We wish to identify which of 9 crystals of space group Fm-3m comes within 0.20 eV of a minimum direct gap of 3.90 eV. Each candidate is calculated separately in GPAW with PBE0@PBE. The crystal structures used here had previously been relaxed with PBEsol.

The following table lists the known mean atomic mass of each crystal.

```
candidate,mean atomic mass (u)
Ca2ZrSnO6,39
Rb2SiF6,35
Ba2TaAlO6,58
WTeO6,51
Cs2SiF6,45
Rb2LuAgI6,122
Cs2LiBiBr6,96
K2SiF6,24
Sr2CaWO6,50
```

Within crystals of space group Fm-3m, earlier results show that the minimum direct gap is mostly smaller when the mean atomic mass is higher. This observation guides the choice that follows.

We begin with Ca2ZrSnO6. Its minimum direct gap comes out as 6.19 eV. The result lies above the target. We therefore turn to Ba2TaAlO6, which has a higher mean atomic mass of 58 u, and obtain 6.19 eV. Because this is too high, the next run is for Cs2LiBiBr6, a crystal with a higher mean atomic mass (96 u). It yields 4.84 eV. From a straight line through the last two results we estimate a mean atomic mass of about 122 u. The best match among the remaining crystals is Rb2LuAgI6 (122 u), for which we find 4.02 eV. Its value matches the target of 3.90 eV within the tolerance, so this crystal is the one we sought.